## A search among crystals of two elements for a given transverse speed of sound

Calculations with PBE+D4 in CP2K 2026.2, one candidate at a time, are to find which of 9 crystals of two elements has a transverse speed of sound of 1.139 km/s within 0.200 km/s.

Earlier calculations give the mean nearest-neighbour distance of each candidate, as listed in the table below.

```
candidate	structure	mean nearest-neighbour distance (Å)
CuSe	zinc blende	2.3628
CdS	zinc blende	2.5517
SiC	wurtzite	1.8784
CdTe	zinc blende	2.8367
BP	wurtzite	1.9418
InN	rock salt	2.3440
InBi	Pmmn	3.1137
CuCl	wurtzite	2.3013
GaSb	zinc blende	2.6568
```

Earlier results for crystals of two elements show that those with a larger mean nearest-neighbour distance mostly have a lower transverse speed of sound. The choice of candidate follows this rule. The search starts with CuCl, which gives 1.533 km/s. Since the result lies above the target, the next candidate should have a larger mean nearest-neighbour distance. The choice is CuSe (2.3628 Å), giving 1.265 km/s. The result meets the target of 1.139 km/s within the tolerance, so this is the crystal sought.